Which strain along [1-100] under uniaxial stress gives the wanted transverse strain for GaN (wurtzite)

For GaN (wurtzite), I need the strain along [1-100] under uniaxial stress that brings the transverse strain to −0.3 %, within 0.1 %. The runs use PBEsol in Quantum ESPRESSO 7.5. Runs are possible at -2.4, -1.2, +1.2 and +2.4 % only.

The first run, at −2.4 %, gives 0.6 %.

The value so far is too high. Since a crystal that is stretched in one direction usually shrinks across it, I moved to +1.2 %, which gave −0.3 %. This is close enough to −0.3 %. The search ends after two runs.